The search covers 15 films with (110) faces that contain silicon and seeks a work function of 4.68 eV, within 0.05 eV, using PBEsol in VASP for one candidate after another.

The table below lists the mean nearest-neighbour distance for each candidate, taken from earlier calculations.

| candidate | crystal structure | film | mean nearest-neighbour distance (Å) |
|---|---|---|---|
| TiVSi4(110) | F222 | 4.0 Å | 2.484 |
| NiPtSi2(110) | P4mm | 9.2 Å | 2.343 |
| CoNiSiGe(110) | Pmm2 | 4.4 Å | 2.329 |
| HfTiSi4(110) | F222 | 8.4 Å | 2.534 |
| CoPtSiGe(110) | P4mm | 9.3 Å | 2.353 |
| VRuSi(110) | half-Heusler | 8.0 Å | 2.380 |
| NiPtSiGe(110) | Pmm2 | 7.1 Å | 2.366 |
| ZnBeFe2Ni2Si2(110) | – | 8 Å, Zn at the surface | 2.296 |
| NiRuSi2(110) | P4/mmm | 8.2 Å | 2.411 |
| VNiSi(110) | half-Heusler | 3.8 Å | 2.247 |
| Nb2W3Si10(110) | – | 11 Å, Nb at the surface | 2.579 |
| NiSi2(110) | fluorite | 7.6 Å | 2.311 |
| VNi2RuSi4(110) | – | 8 Å, V at the surface | 2.404 |
| ZrTiSi4(110) | F222 | 4.2 Å | 2.461 |
| Hf3Ni5Pd2Si5(110) | – | 10 Å, Pd at the surface | 2.376 |

For films with (110) faces that contain silicon, earlier results link a larger mean nearest-neighbour distance to a smaller work function in most cases. The choice of the next candidate follows this trend.

Starting with Nb2W3Si10(110), the search obtains 3.76 eV. Since the value lies below the target, the search picks VNi2RuSi4(110), whose mean nearest-neighbour distance of 2.404 Å is smaller. It gives 4.48 eV. A linear estimate from the last two results places the target near a mean nearest-neighbour distance of 2.355 Å. The closest candidate left is CoPtSiGe(110), at 2.353 Å, which yields 5.02 eV. A straight line through the last two results reaches the target at a mean nearest-neighbour distance near 2.385 Å. Nearest among those left is VRuSi(110) (2.380 Å), with a result of 4.26 eV. The last two results, joined by a straight line, point to a mean nearest-neighbour distance of about 2.365 Å. NiPtSiGe(110) (2.366 Å) lies nearest and gives 5.00 eV. The value is too high, so Hf3Ni5Pd2Si5(110), with a larger mean nearest-neighbour distance of 2.376 Å, comes next and gives 4.66 eV. This matches the target of 4.68 eV, and the search ends after six runs.